Question: which of 12 crystals that contain vanadium has a maximum zone-centre phonon frequency without LO shift of 290.25 cm⁻¹, within 20.00 cm⁻¹? We calculate the maximum zone-centre phonon frequency without LO shift with PET-OMat-S in UPET, one candidate at a time.

From earlier calculations, the mean nearest-neighbour distance of each candidate is already known:

```json
[
  {"candidate": "SrVP2", "structure": "Cmce", "mean nearest-neighbour distance (Å)": 2.46},
  {"candidate": "Li2NbVSe6", "structure": "P4/m", "mean nearest-neighbour distance (Å)": 2.58},
  {"candidate": "Hf4VN5", "structure": "R-3m", "mean nearest-neighbour distance (Å)": 2.22},
  {"candidate": "Mg3V2As3", "structure": "R32", "mean nearest-neighbour distance (Å)": 2.65},
  {"candidate": "V4AlPd2Bi", "structure": "Cm", "mean nearest-neighbour distance (Å)": 2.54},
  {"candidate": "HfVO4", "structure": "P-4m2", "mean nearest-neighbour distance (Å)": 2.00},
  {"candidate": "VW2N3", "structure": "P-6", "mean nearest-neighbour distance (Å)": 2.03},
  {"candidate": "TaVCN", "structure": "P4/mmm", "mean nearest-neighbour distance (Å)": 2.13},
  {"candidate": "SrVAs2", "structure": "P2_1/c", "mean nearest-neighbour distance (Å)": 2.56},
  {"candidate": "VFeSb", "structure": "half-Heusler", "mean nearest-neighbour distance (Å)": 2.51},
  {"candidate": "VCoNiSi3", "structure": "R3m", "mean nearest-neighbour distance (Å)": 2.33},
  {"candidate": "Sm2VZnO6", "structure": "P4/mmm", "mean nearest-neighbour distance (Å)": 2.06}
]
```

The choice is guided by earlier results for crystals that contain vanadium, in which a larger mean nearest-neighbour distance mostly meant a lower maximum zone-centre phonon frequency without LO shift.

HfVO4 first. Its maximum zone-centre phonon frequency without LO shift is 670.00 cm⁻¹. Above target. Next is VFeSb, with a larger mean nearest-neighbour distance of 2.51 Å. Result: 276.05 cm⁻¹. So this is the crystal we were looking for.